To find which of 13 films with (11-20) faces reaches an ionisation energy of 5.454 eV (within 0.100 eV), candidates were run one by one with PBEsol in GPAW 26.7.0. Known values of the band gap, from earlier calculations, are as follows.

| candidate | crystal structure | film | band gap (eV) |
|---|---|---|---|
| MgTe(11-20) | – | 9 Å, Te at the surface | 2.694 |
| AlGa3Sb4(11-20) | P3m1 | 4.3 Å | 1.325 |
| Li4PCl(11-20) | R-3m | 10.5 Å | 1.195 |
| Na3LiS4(11-20) | P-6m2 | 8.6 Å | 1.254 |
| Ba2PCl(11-20) | R-3m | 4.6 Å | 1.348 |
| ZnCd2Te2S(11-20) | P3m1 | 6.5 Å | 1.576 |
| CaCdF4(11-20) | R-3m | 5.7 Å | 3.830 |
| RbKCl2(11-20) | R-3m | 6.8 Å | 4.114 |
| K4ZnP2(11-20) | R-3m | 8.4 Å | 0.367 |
| Ga2Te3(11-20) | R-3m | 8.1 Å | 0.761 |
| Cs4CuRhC4(11-20) | P-3m1 | 8.4 Å | 0.621 |
| Al2AsP(11-20) | R3m | 15.8 Å | 0.978 |
| NaInS2(11-20) | R-3m | 3.8 Å | 2.609 |

Among films with (11-20) faces, a larger band gap has mostly gone with a higher ionisation energy in earlier results, and the search uses this as a guide. NaInS2(11-20) was calculated first and gives 5.840 eV. The value is above target. A smaller band gap should help, so ZnCd2Te2S(11-20) (band gap 1.576 eV) was run next and gives 5.403 eV. The crystal meets the requirement, so no further candidates are checked. Total: two runs.